Density of Fe3CoNi7Pd (Pmm2) as a function of biaxial strain in the (001) plane

The target is a density of 9.42 g/cm³ ± 0.01 g/cm³ for Fe3CoNi7Pd (Pmm2). The required biaxial strain in the (001) plane is found from PBEsol runs in VASP 6.6.1. The accessible settings are restricted to -0.75, 0, +0.75 and +1.5 %.

A first calculation at +1.5 % yields 9.25 g/cm³. The current value is too low, and stretching a crystal usually lowers its density. The search therefore moves to +0.75 %, with 9.30 g/cm³. A linear estimate from the last two runs points to about -1.05 %. We run the nearest setting, -0.75 %, and obtain 9.42 g/cm³. With this result within tolerance, the search for 9.42 g/cm³ ends.